Setting the density of CN (Pnnm) by share of C replaced by Si

For CN (Pnnm), the share of C replaced by Si is sought that brings the density to 3.0 g/cm³, within 0.1 g/cm³, using PBEsol calculations in Quantum ESPRESSO. The accessible settings are limited to 0, 25, 50, 75 and 100 %.

The search starts at 50 %, which gives 3.2 g/cm³. Above the target, and with one run the way to go is unclear. The run at 0 % gives 3.5 g/cm³. A straight line through the last two runs reaches the target at about 83 %. The nearest available setting, 75 %, gives 3.0 g/cm³. This matches the target within the tolerance. The search ends here, after three runs.